Finding a target effective hole mass among crystals of three elements

The goal here is to find, among 11 crystals of three elements, one with an effective hole mass of 0.33 mₑ, within 0.01 mₑ. Candidates were calculated one after another with PBEsol in VASP 6.6.1. Earlier calculations give the following values of band gap for the candidates.

| candidate | structure | band gap (eV) |
|---|---|---|
| CaZnTe2 | R-3m | 0.3 |
| Mg3Te2Se | P-3m1 | 0.5 |
| Al5InP6 | Pmm2 | 1.3 |
| Sr3SeS2 | P-3m1 | 2.1 |
| CsGeBr3 | R3m | 0.4 |
| Zn4PbTe5 | R3m | 0.6 |
| PbPTe3 | P2_1/c | 0.4 |
| InAgCl2 | R-3m | 1.4 |
| SnSiO4 | I-4m2 | 2.0 |
| Sc2SO2 | I4/mmm | 1.7 |
| Pb5Se4S | R3m | 0.5 |

The choice is guided by earlier results for crystals of three elements. In these, crystals with a larger band gap mostly also have a larger effective hole mass.

First in line is InAgCl2. Its effective hole mass is 0.53 mₑ. The result lies above the target. We therefore moved to a smaller band gap and tried Al5InP6 (1.3 eV), which gives 0.45 mₑ. Since the value is too high, the next candidate should have a smaller band gap. That is Zn4PbTe5, at 0.6 eV, and it yields 0.33 mₑ. This crystal is the one we were looking for, so the search stops here.